Search for the strain along [010] under uniaxial stress at which HfO2 (P2_1/c) reaches a target uniaxial stress

It is to be determined at which strain along [010] under uniaxial stress the uniaxial stress of HfO2 (P2_1/c) reaches −4.73 GPa, within 0.50 GPa. This is answered by calculations with PBE in Quantum ESPRESSO 7.5. No setting other than -2, -1, +1 and +2 % can be used in a run.

A first calculation at +2 % yields 5.27 GPa.
Because more stretching needs more tensile stress and the current value is too high, −1 % is chosen for the next run. It yields −2.50 GPa.
A straight line through the last two runs reaches the target at about −1.9 %. The nearest available setting, −2 %, is used next and gives −4.95 GPa.
This result is accepted as within the tolerance, and the search is concluded.